### SiSn (Imm2): the mean nearest-neighbour distance as a function of the strain along [100] under uniaxial stress

The aim is to find the strain along [100] under uniaxial stress at which SiSn (Imm2) has a mean nearest-neighbour distance of 2.5554 Å, to within 0.0009 Å. Each run uses GFN1-xTB in tblite. Calculations are available only at -2, -1, 0, +1 and +2 %.

At −1 %, the starting point, the result is 2.5598 Å.

So far the result is too high. It is known that stretching a crystal usually moves its atoms apart. The search therefore moves to −2 %, which gives 2.5558 Å.

With the target at 2.5554 Å, the result falls within the tolerance. The search therefore stops.